This search goes through 13 crystals that contain copper, calculating the mean nearest-neighbour distance of each in turn with SevenNet-0 in SevenNet, until one reaches 2.5548 Å within 0.0300 Å. For guidance, the known mean atomic mass of each candidate appears in the following table.

| candidate | mean atomic mass (u) |
|---|---|
| Cu2AgSn (P2_1/m) | 88 |
| Na2CuAgO4 (Amm2) | 35 |
| CaCu2S2 (P-3m1) | 46 |
| CuSe (NiAs type) | 71 |
| Rb2CuAuO4 (Amm2) | 62 |
| AlGaCu2O4 (Pnnm) | 36 |
| V2AlCu (P3m1) | 48 |
| Cs2InCuBr6 (Fm-3m) | 92 |
| NiCu5AgPt (Pmm2) | 85 |
| CuAg2Se3C3N3 (Cm) | 50 |
| AlCu2Ag2 (I4mm) | 74 |
| Sr2CuWO6 (Fm-3m) | 52 |
| Zr2CuSbO6 (P4/mmm) | 46 |

Among crystals that contain copper, earlier results show that a higher mean atomic mass mostly goes with a larger mean nearest-neighbour distance, and the choice follows this. With AlCu2Ag2 as the starting point, the result is 2.6160 Å. Since the result exceeds the target, CuSe follows, with a lower mean atomic mass of 71 u, and yields 2.5729 Å. This is the crystal that was looked for. It meets 2.5548 Å, and the search needed two runs.